For ZrSe2 (CdI2 type), we need the number of layers at which its electron affinity comes to 5.385 eV within 0.008 eV. We find it with LDA runs in GPAW 26.7.0. The available settings are 1, 2, 3 and 5 layers, and runs are limited to these.

Starting at 2 layers, the calculation yields 5.475 eV. That is too high, and one run does not show which way to go, so a second run follows at 1 layer. It gives 5.390 eV. This lies within the tolerance of the target, so the search ends after two runs.